Tuning the mean nearest-neighbour distance of SnS2 (single layer) by strain along a shortest lattice vector under uniaxial stress

The question is which strain along a shortest lattice vector under uniaxial stress brings the mean nearest-neighbour distance of SnS2 (single layer) to 2.542 Å, within 0.001 Å. Each run uses r2SCAN+D3(BJ) in the unnamed plane-wave code. Only the settings 0, +1, +2 and +4 % are available for runs.

The first run, at 0 %, gives 2.570 Å. The first run used the extreme setting and gave a value that is too high, so only settings on one side remain. The next is +2 %, which gives 2.556 Å. The last two runs, joined by a straight line, point to about +4.0 %. +4 % is the closest available and gives 2.542 Å. The result lies within tolerance, and the search is complete after three runs.